### The volume per atom of Si5GeSnC5 (Cm) as a function of biaxial strain in the (001) plane

Calculations with r2SCAN, performed in the unnamed code, are used to determine the biaxial strain in the (001) plane at which the volume per atom of Si5GeSnC5 (Cm) equals 16.67 Å³ to within 0.05 Å³. Calculations are available only at the following settings: -2, -1, 0, +1 and +2 %.

At −1 %, the initial calculation yields 16.55 Å³.

The result up to this point is too low. Given that stretching a crystal usually gives it more volume, the setting +1 % is examined next. It gives 17.06 Å³.

The target lies between the results at −1 % and +1 %, so the next run is made at 0 %, between the two. It gives 16.81 Å³.

Although 16.67 Å³ lies between the results for −1 % and 0 %, which are adjacent among the available settings, neither result falls within the tolerance. Of the two, −1 % comes closest, with 16.55 Å³. Interpolating linearly gives an estimate of about −0.5 %.

The runs described above are listed below in the order in which they were carried out.

```
strain (%)  volume per atom (Å³)
−1                         16.55
1                          17.06
0                          16.81
```